### Finding a crystal with a chosen mean nearest-neighbour distance among crystals of space group C2

There are 12 crystals of space group C2 to choose from. We look for one with a mean nearest-neighbour distance of 2.176 Å, within 0.030 Å. The mean nearest-neighbour distance is calculated with PBEsol in SIESTA, one candidate at a time. For all candidates, the mean atomic mass is known in advance. It is listed below.

| candidate | mean atomic mass (u) |
|---|---|
| Ta2FeCuO7 | 53.93 |
| Ga2In4Sb3As3 | 99.06 |
| TaNbN2 | 75.47 |
| GeSnPb6C4 | 123.55 |
| B5Sb2AsN2 | 40.05 |
| Al5Sb2AsN2 | 48.14 |
| Al2In4Sb3As3 | 91.94 |
| In5Sb2AsN2 | 92.06 |
| Ga2Cd4AgAuO8 | 63.87 |
| NiSi | 43.39 |
| Ga5Sb2AsN2 | 69.51 |
| TiVSi3Ge | 42.62 |

For crystals of space group C2, earlier results link two properties. A higher mean atomic mass mostly comes with a larger mean nearest-neighbour distance. We pick candidates with this in mind. We begin with GeSnPb6C4, which gives 2.423 Å. The last result is too high. We therefore try Ga2In4Sb3As3, whose mean atomic mass of 99.06 u is lower. This gives 2.596 Å. Against the rule of thumb, Ga2In4Sb3As3 moved the result away from the target. So the mean atomic mass does not explain everything. The search continues. We are above the target. Next is Ga2Cd4AgAuO8, with a lower mean atomic mass of 63.87 u. Its result is 2.004 Å. A linear estimate from the last two results points to a mean atomic mass near 74.09 u. The closest remaining candidate is TaNbN2 (75.47 u). The result is 2.199 Å. TaNbN2 gives 2.199 Å, which is within the tolerance. The search is complete after four runs.